**Target volume per atom of Ge2Bi2O7 (Fd-3m) and the corresponding strain along [001] under uniaxial stress**

The task is to find the strain along [001] under uniaxial stress at which the volume per atom of Ge2Bi2O7 (Fd-3m) reaches 11.919 Å³, to within 0.010 Å³. Calculations with HSE06 in VASP are used to answer it. The settings that can be calculated are -1.2, 0, +1.2 and +2.4 %. Values in between cannot be run.

We began at +2.4 %, which gives 11.956 Å³. Because stretching a crystal usually gives it more volume, a value that is too high points towards +1.2 %. That setting is run next and yields 11.897 Å³. No available setting is acceptable. The results for +1.2 % and +2.4 %, adjacent in the range, lie either side of the target of 11.919 Å³ but both outside tolerance. +1.2 % gives the nearer value, 11.897 Å³, and linear interpolation suggests about +1.6 %.